### Strain along [001] under uniaxial stress required for a given mean nearest-neighbour distance of Rb2Te (antifluorite)

This search looks for the strain along [001] under uniaxial stress that gives Rb2Te (antifluorite) a mean nearest-neighbour distance of 3.6886 Å, allowing 0.0007 Å. All runs are done in GPAW 26.7.0 with r2SCAN. The available settings are restricted to -3, -2, -1 and 0 %.

The first run, at -3 %, gives 3.6838 Å. With the result too low, the search turns to the side indicated by physics: stretching a crystal usually moves its atoms apart. Accordingly, -1 % is run next and returns 3.6929 Å.

Fitting a straight line to the last two results puts the target near -1.9 %. The run is made at -2 %, the nearest available setting, and gives 3.6883 Å. The result matches 3.6886 Å within the tolerance. The search ends here.